Searching among crystals that contain lithium for a crystal with a prescribed maximum zone-centre phonon frequency without LO shift

In this protocol the maximum zone-centre phonon frequency without LO shift of 13 crystals that contain lithium is calculated one crystal after the other with PBE in the unnamed code until one of them reaches 288.5 cm⁻¹ within 30.0 cm⁻¹.

Earlier calculations provide the bulk modulus for every candidate, and these values are collected in the table below.

| candidate | structure | bulk modulus (GPa) |
|---|---|---|
| LiReO4 | Fd-3m | 34.09 |
| Li2NbVO6 | R-3 | 142.93 |
| LiZnFe2As2 | P4mm | 96.45 |
| Li2TaSbO6 | R3 | 135.66 |
| LiTaO3 | R3c | 120.51 |
| LiTi2BiO6 | P4/mmm | 177.74 |
| Li2TaPO6 | R-3 | 183.03 |
| LiY6In | P-6m2 | 39.28 |
| LiPb | CsCl type | 32.61 |
| LiY6Sc | P-6m2 | 37.58 |
| Li3Ag3Sn2 | Pmm2 | 51.82 |
| Li2TaAsO6 | R-3 | 161.28 |
| Li2TiAl | Heusler | 58.59 |

Earlier results for crystals that contain lithium show that those with a higher bulk modulus mostly also have a higher maximum zone-centre phonon frequency without LO shift, and this guides the choice of the next candidate.

1. The calculation for LiZnFe2As2, the first candidate, yields 397.1 cm⁻¹.
2. To bring the value down toward the target, a crystal with a lower bulk modulus is chosen next: Li2TiAl, at 58.59 GPa, which gives 461.2 cm⁻¹.
3. For Li2TiAl the result departs from the target instead of approaching it, so the bulk modulus cannot be all that matters. The search goes on from here. Since the result lies above the target, we turn to a crystal with a lower bulk modulus, namely LiPb at 32.61 GPa. It gives 241.8 cm⁻¹.
4. By a straight line through the last two results, the target lies near a bulk modulus of 38.14 GPa. LiY6Sc comes closest among the rest (37.58 GPa) and gives 264.9 cm⁻¹.

Since the value falls inside the tolerance, the search ends here with this crystal as the one sought.